# Crystals that contain silicon: identification of a crystal with a specified minimum direct gap

Among 10 crystals that contain silicon, a crystal with a minimum direct gap of 3.520 eV, within 0.100 eV, was sought. The minimum direct gap was calculated for one candidate at a time with optB88-vdW in CP2K.

Values of the mean nearest-neighbour distance from earlier calculations are collected below for all candidates.

```
candidate  structure  mean nearest-neighbour distance (Å)
HfSi3O8         C2/m                                1.819
Zn2SiGeP4        I-4                                2.316
CrSi2         P6_222                                2.477
SnSiO4        I4_1/a                                1.737
Si7Ge          P-43m                                2.376
SiGe            Imm2                                2.414
Si3Ge5            Cm                                2.420
SiS2            Ibam                                2.149
CdSiAs2        I-42d                                2.476
Si3GeO8         C2/m                                1.789
```

The choice of candidates relied on earlier results for crystals that contain silicon, in which the minimum direct gap is mostly smaller where the mean nearest-neighbour distance is larger.

The first candidate is SiGe, with a minimum direct gap of 0.628 eV. The result is too low. The next candidate, Si3GeO8, has a smaller mean nearest-neighbour distance (1.789 Å) and gives 3.483 eV. With this result within the tolerance, the search is complete. It required two runs.